We want to find the strain along [0001] under uniaxial stress at which VAlC2 (P3m1) has a maximum atomic spin moment of 0.250 μB, to within 0.006 μB. The calculations are done with PBEsol in GPAW 26.7.0. Each run must use one of the settings -2, -1, 0, +1 and +2 %. Other settings are not available.

We begin with 0 %, which yields 0.239 μB. The value is below the target. A single run does not show the direction, so we try +2 % next and obtain 0.160 μB.

That moved away from the target, so the next run is at -2 %, on the other side. Result: 0.298 μB. The last two runs, joined by a straight line, point to roughly -0.6 %. At -1 %, the nearest setting available, the result is 0.270 μB. Between -1 % and 0 % there is no further setting to try. Their results bracket the target of 0.250 μB, but neither lies within the tolerance, so the search stops here. We report 0 % as the closest, with 0.239 μB, and note that a linear interpolation places the target at about -0.4 %.

For reference, all runs are collected in the following table in the order they were carried out.

```
strain (%)  max. spin moment of an atom (μB)
0                                      0.239
2                                      0.160
-2                                     0.298
-1                                     0.270
```